**Which of the crystals of space group C2/m has the linear thermal expansion coefficient at 300 K we are after**

Among 14 crystals of space group C2/m, I looked for one with a linear thermal expansion coefficient at 300 K of 15.7 ×10⁻⁶/K, within 0.8 ×10⁻⁶/K, calculating one at a time with PET-OMAD-S in UPET 0.3.1.

Earlier calculations already give the Debye temperature of every candidate, listed below.

| candidate | elastic Debye temperature (K) |
|---|---|
| Ca6AsP2I3 | 255.39 |
| BaSrCd4As4 | 234.62 |
| Y2Si2O7 | 544.12 |
| BaMg2SbAs | 268.68 |
| K3La2YTe6 | 163.25 |
| YTlTeS | 200.77 |
| AlNi | 500.52 |
| Mg3Sb2 | 245.80 |
| Na2LiY3S6 | 345.94 |
| TiO2 | 596.08 |
| GaIn2Cu3O6 | 383.37 |
| In2Si2O7 | 510.25 |
| BaSrMg4Sb4 | 247.51 |
| CsK2La3S6 | 238.34 |

Earlier results for crystals of space group C2/m show that those with a higher Debye temperature mostly have a smaller linear thermal expansion coefficient at 300 K, so I used that to guide the choice. First up was GaIn2Cu3O6, with a result of 6.2 ×10⁻⁶/K. With the result too low, YTlTeS came next because of its lower Debye temperature (200.77 K). It gave 16.0 ×10⁻⁶/K. This one fits, and the search ended after two runs.